We want the biaxial strain in the (001) plane at which the mean nearest-neighbour distance of V2WO8 (Cmm2) comes to 1.776 Å, give or take 0.001 Å. Calculations with MACE-MPA-0 in MACE should tell us. For this study, runs are limited to -1, -0.5, 0, +0.5 and +1 %, with nothing in between.

First up is 0 %, giving 1.784 Å. So far the result is too high. We know that stretching a crystal usually moves its atoms apart, so that points to -1 % as the next setting. It gives 1.772 Å.

A straight line through the last two runs reaches the target at about -0.67 %. The nearest available setting is -0.5 %, which gives 1.778 Å. Bottom line: no available setting meets the tolerance. The results for neighbours -1 % and -0.5 % sit on either side of 1.776 Å. The nearer one is -0.5 %, at 1.778 Å, and a straight-line fit between the two reaches the target at about -0.67 %.